Tuning the lattice parameter a of BSb (zinc blende) by share of Sb replaced by P

For BSb (zinc blende), the share of Sb replaced by P is sought at which the lattice parameter a equals 5.0416 Å to within 0.0400 Å. The runs are done with r2SCAN in the unnamed code. Runs are available only at 0, 25, 50, 75 and 100 %.

The first run, at 100 %, gives 4.5366 Å.

The starting setting lay at the limit of the range, and its value was below the target. All remaining candidates lay on one side of it. 50 % was tried next and gave 4.8924 Å.

A straight line through the last two runs reaches the target at about 29 %. The nearest available setting, 25 %, gives 5.0687 Å.

The target of 5.0416 Å is met within the tolerance, and the search is complete.